### Search among crystals that contain gallium for a wanted minimum direct gap

Target minimum direct gap 1.966 eV, tolerance 0.060 eV, among 9 crystals that contain gallium. Calculations one candidate at a time, RPBE in SIESTA. Structures: relaxed with PBEsol before these calculations.

The table gives the known mean atomic mass of each candidate.

```
candidate   structure  mean atomic mass (u)
Ga5InAs6         P31m                    76
Ga2InP3         I-4m2                    58
AlGaIn4N6        P3m1                    53
Y3ScGa2N6          Cm                    45
Al5GaN6          P3m1                    24
Al2Ga3InN6         Cm                    38
GaInCdO4          R3m                    52
Al2Ga5As6P        R3m                    63
Ga3In2BN6        P3m1                    44
```

The choice of candidate relies on earlier results for crystals that contain gallium, in which a higher mean atomic mass mostly came with a smaller minimum direct gap. For AlGaIn4N6, calculated first, the result is 0.356 eV. Since the value is below the target, Al2Ga3InN6 follows, with its lower mean atomic mass of 38 u. It gives 1.959 eV. This crystal meets the target within tolerance, found after two runs. End of search.